### Electron mean free path at 300 K of ZrB2 (P6/mmm) as a function of biaxial strain in the (11-20) plane

Calculations with PBEsol in the unnamed plane-wave code are used to find a suitable biaxial strain in the (11-20) plane for ZrB2 (P6/mmm). The target is an electron mean free path at 300 K of 50.6 nm. The tolerance is 0.3 nm. Only the settings -2.4, -1.6, -0.8 and 0 % are available for runs.

Run one uses −1.6 %. It yields 55.6 nm. The value is too high. One run is not enough to know which way to go. A second run at −0.8 % provides this. It gives 53.3 nm. The last two results define a straight line. This line meets the target at about +0.14 %. The next run uses the nearest setting, 0 %, and gives 50.8 nm. This meets the tolerance. The workflow ends the search.